For AlN (zinc blende), we look for the biaxial strain in the (111) plane at which the mean nearest-neighbour distance equals 1.8988 Å to within 0.0008 Å. Each run uses PET-OMAD-S in UPET. We can run the calculation at -2, -1, 0, +1 and +2 %, but not at any other setting.

A first run at 0 % yields 1.8961 Å. So far the result is too low. It is known that stretching a crystal usually moves its atoms apart. This points to +2 % as the next setting, which yields 1.9008 Å. The straight line through the last two results meets the target at roughly +1.1 %. Running at the nearest setting, +1 %, gives 1.8988 Å. With this, the target is met and the search is complete.

Every run described above appears in the following table, in order of execution.

| strain (%) | mean nearest-neighbour distance (Å) |
|---|---|
| 0 | 1.8961 |
| 2 | 1.9008 |
| 1 | 1.8988 |